## Sc2InN3 (Immm): maximum zone-centre phonon frequency without LO shift controlled by pressure

Target: a maximum zone-centre phonon frequency without LO shift of 543.4 cm⁻¹ ± 1.0 cm⁻¹ for Sc2InN3 (Immm). Setting varied: pressure. Method: PBE, run in SIESTA. Only the settings 0, 2, 4 and 6 GPa are available for runs.

At 0 GPa the first run gives 530.1 cm⁻¹. With the first run at the edge of the range already too low, the remaining candidates all lie on one side. The next is 2 GPa, with 536.7 cm⁻¹.

A linear estimate from the last two runs gives about 4.0 GPa. The next run uses the nearest setting, 4 GPa, and gives 543.5 cm⁻¹. The result is close enough to 543.4 cm⁻¹, and the search is complete after three runs.